## Selecting one of the crystals of space group P-42m that contain tin by its elastic constant C11

The question here is which of 8 crystals of space group P-42m that contain tin has an elastic constant C11 of 130 GPa, to within 10 GPa. I calculated the elastic constant C11 of the candidates one after another with PET-OMat-S, using UPET. Earlier calculations provide the mean nearest-neighbour distance for each of the candidates. These values are collected in the table below.

```
candidate     mean nearest-neighbour distance (Å)
CaCdCu4Sn2S8                                2.388
Si14SnPb                                    2.416
MgCdCu4Sn2S8                                2.365
GeSnC14                                     1.682
Si14SnC                                     2.249
GeSnC6                                      1.774
Al5Au4Sn3                                   2.681
Si14GeSn                                    2.390
```

Among crystals of space group P-42m that contain tin, a larger mean nearest-neighbour distance has in earlier calculations mostly gone together with a lower elastic constant C11, and I relied on this to choose the next candidate.

The first candidate was GeSnC14, for which I obtained an elastic constant C11 of 550 GPa. That is too high. Moving to a larger mean nearest-neighbour distance, I calculated Al5Au4Sn3, whose mean nearest-neighbour distance is 2.681 Å, and found 109 GPa. With the result too low, I selected Si14SnPb, which has a smaller mean nearest-neighbour distance of 2.416 Å. It yielded 123 GPa. With this result inside the tolerance, I identified this crystal as the one sought.